**The biaxial strain in the (100) plane at which ZrTiSi2 (P2_1/m) reaches a desired volume per atom**

We look for the biaxial strain in the (100) plane that brings the volume per atom of ZrTiSi2 (P2_1/m) to 15.6 Å³, within 0.1 Å³, using PBEsol calculations in VASP. We can compute the crystal only at -4.5, -3, -1.5 and 0 %.

We start at 0 % and obtain 16.0 Å³. The value so far is too high. Since stretching a crystal usually gives it more volume, the next run moves to −1.5 %, which gives 15.6 Å³. That meets the target of 15.6 Å³ within the tolerance, so no further runs are needed.